**Search among films with (010) faces for a target minimum direct gap**

We searched 12 films with (010) faces for one with a minimum direct gap of 3.847 eV (within 0.100 eV). Candidates were calculated one after another with PBE in VASP. Values of mean nearest-neighbour distance for all candidates were available from earlier calculations:

```
candidate          crystal structure    film  mean nearest-neighbour distance (Å)
Mg2CdO3(010)                    Immm   9.0 Å                                2.159
ZnCdHgS3(010)                     Cm   8.1 Å                                2.384
Ga6As5P(010)                      Cm   6.1 Å                                2.442
Zn2CdO3(010)                    Imm2   5.1 Å                                1.950
ZnCd3Te2Se2(010)                  Cm  11.1 Å                                2.616
Mg3ZnO4(010)                    C2/m   7.6 Å                                2.047
Sc2BiN3(010)                    Immm   9.6 Å                                2.193
Al3Ga2Sb3As2(010)                 Cm   4.3 Å                                2.521
AlGaInP3(010)                     Cm   4.0 Å                                2.345
Sc2TiSiO7(010)                    Cm   8.8 Å                                1.784
Al3Ga2Sb2As3(010)                 Cm   6.3 Å                                2.519
LuTaO4(010)                       Pc   5.1 Å                                1.963
```

We used a trend from earlier results for films with (010) faces: those with a larger mean nearest-neighbour distance mostly have a smaller minimum direct gap. For AlGaInP3(010), the first candidate, the result was 2.082 eV. The result fell short of the target, so we went to Zn2CdO3(010), whose mean nearest-neighbour distance of 1.950 Å is smaller. It gave 1.273 eV. The result of Zn2CdO3(010) moved away from the target despite its mean nearest-neighbour distance, so the rule of thumb did not hold here. We continued. Since the result was too low, we chose Sc2TiSiO7(010), with a smaller mean nearest-neighbour distance (1.784 Å). Its result was 3.806 eV. It was within the tolerance, so this crystal was the one sought and the search stopped.